**Search over biaxial strain in the (100) plane for a target density of Mg2Al3InO8 (Cm)**

Task: find the biaxial strain in the (100) plane at which Mg2Al3InO8 (Cm) has a density of 4.39 g/cm³ ± 0.01 g/cm³, using PET-OMAD-S+D3(BJ) in UPET 0.3.1. No setting other than -2.4, -1.6, -0.8 and 0 % can be run.

At 0 %, the first result is 4.29 g/cm³.

The current result is too low. Because stretching a crystal usually lowers its density, the step goes to -1.6 %. It gives 4.37 g/cm³.

The change helped but was not enough. At -2.4 %, further along, the result is 4.42 g/cm³.

The search ends without a match. -2.4 % and -1.6 % are adjacent settings whose results bracket 4.39 g/cm³, but neither is within the tolerance. Closest: -1.6 %, giving 4.37 g/cm³. A straight line between the two reaches the target near -1.92 %.